My goal was a strain normal to the plane of 0.290 % for Li2MnCoP2 (P-4m2), within 0.070 %, by adjusting the biaxial strain in the (001) plane. I did the calculations in the unnamed plane-wave code at the PBE level. Runs are possible only at -1, -0.5, +0.5 and +1 %.

I started at +1 % and got -0.781 %. The last result was too low, and since a crystal that is stretched in a plane usually gets thinner across it, +0.5 % was the sensible next setting. That run gave -0.402 %. A straight line through the last two runs reaches the target at about -0.41 %. The nearest setting I could use was -0.5 %, and it gave 0.331 %. That falls within the tolerance, so I did not need further runs. It took three runs in all.

Below are all the runs I just described, in the order I made them.

```
strain (%)  normal strain (%)
1                      -0.781
0.5                    -0.402
-0.5                    0.331
```